For ZrGeO4 (I-4m2), I look for the biaxial strain in the (110) plane at which the mean nearest-neighbour distance comes to 1.9487 Å, within 0.0020 Å, using r2SCAN in VASP. Keep in mind that the setup allows -1.5, 0, +1.5 and +3 % and nothing else.

My first run is at 0 %. It gives 1.9265 Å.

So far the value comes out too low. I choose +3 % next because stretching a crystal usually moves its atoms apart, and it gives 1.9480 Å.

It falls within the tolerance, which ends the search after two runs.